Among 11 crystals that contain selenium, I looked for one with a maximum zone-centre phonon frequency without LO shift of 266 cm⁻¹ to within 10 cm⁻¹. The calculations were done with SevenNet-0 in SevenNet, one candidate at a time.

Here is the mean nearest-neighbour distance of each candidate, as known from earlier calculations:

| candidate | structure | mean nearest-neighbour distance (Å) |
|---|---|---|
| HfSe | WC type | 2.7365 |
| MgMn5Se3S3 | P3m1 | 2.4830 |
| Sn4Se3S5 | Cm | 2.6434 |
| MgHfZnSe4 | C2/m | 2.5308 |
| LiAlSe2 | R3m | 2.3746 |
| CaCuSe2 | P4/mmm | 2.6037 |
| Cd2SeS | P-4m2 | 2.6103 |
| TiSnSeO2 | Pmm2 | 2.1427 |
| Ag2SeBr6 | Fm-3m | 2.7713 |
| Zn3Hg2Se5 | Imm2 | 2.5384 |
| Ti2NiSe2S2 | C2/m | 2.4408 |

Among crystals that contain selenium, a larger mean nearest-neighbour distance has mostly gone with a lower maximum zone-centre phonon frequency without LO shift in earlier results. That helped decide which candidate to try. First came Ag2SeBr6. Its maximum zone-centre phonon frequency without LO shift came out at 170 cm⁻¹. The value is too low, so the next choice was Sn4Se3S5, whose mean nearest-neighbour distance is smaller at 2.6434 Å. It came out at 270 cm⁻¹. That matches the target of 266 cm⁻¹ within the tolerance, so this is the crystal I was looking for. It took two runs to find it.